Consider Ge3N4 (P6_3/m). Calculations with TASK in VASP are used to find the biaxial strain in the (11-20) plane at which its minimum direct gap equals 3.132 eV, to within 0.020 eV. Before these calculations, the structures were relaxed with HSE06, a different method. Runs are available only at 0, +1, +2 and +3 %, and no intermediate settings may be used.

Our first run is made at 0 %, and it gives 3.525 eV.

The first run sat at the very edge of the available settings, and its value came out too high. That leaves only one direction in which to move, so the next run uses +2 %. The result is 3.272 eV.

Drawing a straight line through the last two results, we expect the target near +3.1 %. We therefore run at +3 %, the closest setting available, and obtain 3.124 eV.

The result is within the tolerance of the target, so we stop here, having made three runs.